### Matching a set longitudinal speed of sound within crystals that contain germanium

This entry identifies which of 8 crystals that contain germanium has a longitudinal speed of sound of 5.5 km/s, within 0.2 km/s. It calculates the longitudinal speed of sound for one candidate at a time with SevenNet-0 in SevenNet. The candidates and their known mean atomic masses are as follows.

\begin{tabular}{lrr}
\hline
candidate & structure & mean atomic mass (u) \\
\hline
GeSn3F8 & C2 & 48 \\
Si5Ge3Sn2 & Cm & 60 \\
MgAg2GeSe2S2 & Fmm2 & 67 \\
Si5Ge6Sn & Pmm2 & 58 \\
SiGe & Imm2 & 50 \\
Si2Ge3Sn & I-4m2 & 65 \\
ZrSi3Ge2N8 & C2 & 31 \\
Li2Al2Si3GeO12 & P1 & 21 \\
\hline
\end{tabular}

Among crystals that contain germanium, a higher mean atomic mass mostly goes with a lower longitudinal speed of sound, according to earlier results. The search uses this to choose candidates.

Starting with Si2Ge3Sn, the search obtains 4.3 km/s. That is too low, so the next candidate has a lower mean atomic mass: Si5Ge6Sn, with a mean atomic mass of 58 u. It gives 4.9 km/s. A straight line through the last two results reaches the target at a mean atomic mass near 51 u. Nearest among those left is SiGe (50 u), with a result of 5.4 km/s. This crystal is the one the search looks for, so the search stops here.